Finding a target effective hole mass among crystals of four elements

Candidates are 12 crystals of four elements. Want effective hole mass at 0.08 mₑ, within 0.02 mₑ. PBE+D3 in GPAW, one at a time.

Known from earlier runs: the minimum direct gap of each candidate. See the table.

```
candidate   structure  minimum direct gap (eV)
Ca2CdHgS4        P3m1                     0.99
Zn3CdSe2S2       P3m1                     0.81
GaInSeS         P-6m2                     0.54
GaInSeS           R3m                     0.71
Be2CdHgS4        P3m1                     1.19
AlGa2InAs4      P-4m2                     0.34
MgZnAsI          P3m1                     0.43
Zn2CdHgS4        P3m1                     0.79
BaLiGaP2        I-4m2                     0.59
MgZnPI           P3m1                     0.82
AlGa2InP4       P-4m2                     1.37
AlGa2InAs4         Pm                     0.40
```

Among crystals of four elements, earlier results link a larger minimum direct gap to a larger effective hole mass in most cases. The choice follows this. Started with GaInSeS (R3m). Got 0.25 mₑ. The value is too high. With a smaller minimum direct gap of 0.34 eV, AlGa2InAs4 (P-4m2) is next and gives 0.07 mₑ. This is the one. We stop here.